## A target volume per atom among crystals of space group P-3m1

The aim is to find, among 10 crystals of space group P-3m1, one with a volume per atom of 18.98 Å³ (tolerance 0.40 Å³). Each candidate is calculated in turn with PBE in the unnamed plane-wave code. The known mean atomic mass of each candidate:

```
candidate	mean atomic mass (u)
Mg3Sn2N2	48
Ge2Se3	76
Al3P2	29
GaSi2S2	38
Sn3I2	122
TaH4	37
BeSn2C2	54
Ru3B2	65
In3C2	74
Hg3F2	128
```

Earlier results show that, for crystals of space group P-3m1, the volume per atom is mostly larger when the mean atomic mass is higher. This guides which candidate comes next.

For BeSn2C2, the first candidate, the result is 16.54 Å³. Too low. Next is Ru3B2, with the higher mean atomic mass of 65 u, giving 11.38 Å³. Contrary to the rule of thumb, Ru3B2 moved the result away from the target. The mean atomic mass alone does not decide, and the search continues. Since the value is too low, we pick In3C2 with its higher mean atomic mass (74 u) and obtain 18.85 Å³. The target, 18.98 Å³, is met within tolerance, so the search ends with this crystal after three runs.